Finding a target density of states near the Fermi level within crystals with the Heusler structure

Using PBEsol in Quantum ESPRESSO, I calculate the density of states near the Fermi level of 8 crystals with the Heusler structure one at a time until one gives 0.646 states/eV per atom within 0.010 states/eV per atom. The geometries used here had been relaxed with PBE in advance. The table gives the known mean atomic mass of each candidate.

| candidate | mean atomic mass (u) |
|---|---|
| InAg2Au | 132 |
| MnCd2Rh | 96 |
| MnNi2Ge | 61 |
| Ca2LiMg | 28 |
| InAuPd2 | 131 |
| MgIr2Sn | 132 |
| MnInNi2 | 72 |
| MgNi2Sn | 65 |

For crystals with the Heusler structure, a higher mean atomic mass has mostly gone with a lower density of states near the Fermi level in earlier results, and this guided my choice.

1. InAg2Au comes first, and its density of states near the Fermi level is 0.286 states/eV per atom.
2. To bring the value up, I pick MnInNi2, with a lower mean atomic mass (72 u), and get 0.691 states/eV per atom.
3. Since the value is above the target, I choose MnCd2Rh, whose mean atomic mass is higher at 96 u. Its result is 0.658 states/eV per atom.
4. That is too high, so I take a crystal with a higher mean atomic mass next: InAuPd2, with 131 u. It gives 0.396 states/eV per atom.

I am ending the search without a match. From the results so far and the rule that guided the search, the crystal I want should have a mean atomic mass between 96 u and 131 u, but none of the untried candidates falls in that range. The closest result was that of MnCd2Rh, at 0.658 states/eV per atom.